Candidates are drawn from 12 films that contain oxygen, and for each in turn the ionisation energy is calculated with HSE06 in Quantum ESPRESSO 7.5. The aim is a value of 5.810 eV, within 0.200 eV. The crystal structures had previously been relaxed with r2SCAN.

The band gap of each candidate is known from earlier calculations and is listed below.

| candidate | crystal structure | film | band gap (eV) |
|---|---|---|---|
| ZrTiO4(001) | P2_1 | 10.2 Å | 3.60 |
| CaSO4(001) | Cmcm | 10.5 Å | 7.19 |
| YScO3(010) | P2_1/m | 3.7 Å | 4.75 |
| BaO(001) | rock salt | 8.4 Å | 2.94 |
| Sr2PdO3(010) | Immm | 6.0 Å | 0.45 |
| SiO2(001) | rutile | 9.4 Å | 4.43 |
| LaCuSO(100) | P4/nmm | 7.9 Å | 2.76 |
| TiO2(001) | Pbcn | 9.8 Å | 4.02 |
| La2O3(0001) | P-3m1 | 6.2 Å | 5.07 |
| LiScO2(001) | P4_12_12 | 8.2 Å | 4.58 |
| CaMoO4(001) | I4_1/a | 5.7 Å | 5.12 |
| Al2O3(11-20) | R3m | 9.0 Å | 5.07 |

Among films that contain oxygen, a larger band gap has mostly gone with a higher ionisation energy in earlier results, and the choice is guided by this. The first candidate is CaMoO4(001), with an ionisation energy of 8.451 eV. The value lies above the target, so LaCuSO(100), whose band gap of 2.76 eV is smaller, is calculated next, giving 4.593 eV. Drawing a straight line through the two latest results gives a band gap of roughly 3.50 eV. ZrTiO4(001), with 3.60 eV, is nearest among those remaining and returns 4.844 eV. With the result below the target, LiScO2(001) follows, having a band gap of 4.58 eV, which is larger. Its result is 5.946 eV. As the value meets the target of 5.810 eV within the tolerance, the search ends with this crystal.